From a set of 13 crystals that contain gallium, a crystal with a band gap of 0.752 eV, within 0.070 eV, is to be found. For this, r2SCAN+D3(BJ) calculations in GPAW 26.7.0 are carried out on one candidate after another. All calculations used structures that had previously been relaxed with PBE+D3(BJ).

The following table lists the candidates with their previously known mean atomic mass.

```
candidate             mean atomic mass (u)
Ga2TeSe (P6_3mc)                        87
Ga8Se7S (P3m1)                          71
Ga8Te4SeS3 (P3m1)                       78
Ga4Se3S (Pm)                            68
GaCuSb2Se5 (P3m1)                       86
Ga3In9TeSe9S2 (P31m)                    89
Ga4TeSe3 (P3m1)                         80
Ga2SeS (P-3m1)                          63
Al2GaB3N6 (Cm)                          20
Ga8Te4Se3S (P3m1)                       84
Ga3InSe4 (P3m1)                         80
GaS (P6_3/mmc)                          51
GaSbTeSe2 (R3m)                         95
```

For crystals that contain gallium, the band gap is mostly smaller where the mean atomic mass is higher, according to earlier results. This relation informs the selection.

The first calculation concerns Ga2SeS. Its band gap comes out at 1.659 eV. Because the result lies above the target, the choice falls on a crystal with a higher mean atomic mass, namely Ga2TeSe (87 u). The calculated value is 0.696 eV. This result, 0.696 eV for Ga2TeSe, satisfies the target, and the search concludes.